Which of 14 crystals of space group P-6m2 that contain tin has a density of 9.768 g/cm³, within 0.300 g/cm³? The density is calculated with PET-OMAD-S in UPET, one candidate at a time.

We already know the mean atomic mass of all candidates. Here it is:

```
candidate	mean atomic mass (u)
Pd2SnBi	135.1
MgSnN2	42.8
GeSn	95.7
GaIr2Sn	143.2
Ag3Sn	110.6
Be3Sn	36.4
Cd3Sn3B2C2	73.9
ZnIn2SnO6	51.0
Li2AgAuSn2	92.7
InAg3Au3Sn	143.5
V6GeSn	62.1
PdPtSnBi	157.3
AlGaIn2Sn8P4	87.5
ZnSnN2	53.0
```

Among crystals of space group P-6m2 that contain tin, a higher mean atomic mass usually goes with a higher density. The search uses this as a guide. Starting with Li2AgAuSn2, we get 8.109 g/cm³. The result falls short. We turn to a crystal with a higher mean atomic mass: GeSn, at 95.7 u. Its result is 5.569 g/cm³. Against expectation, the result for GeSn drifts away from the target. So the mean atomic mass is only part of the picture. The search carries on. As the value was too low, I moved to PdPtSnBi, whose mean atomic mass of 157.3 u is higher. It gave 12.380 g/cm³. Following a straight line through the last two points leads to a mean atomic mass of about 133.7 u. Among the remaining crystals, Pd2SnBi is closest, at 135.1 u. It yields 10.753 g/cm³. Drawing a straight line through the last two results suggests a mean atomic mass of about 121.7 u. Next is Ag3Sn, which comes nearest with 110.6 u. It returns 9.778 g/cm³. That makes this crystal the answer. It took five runs to find it.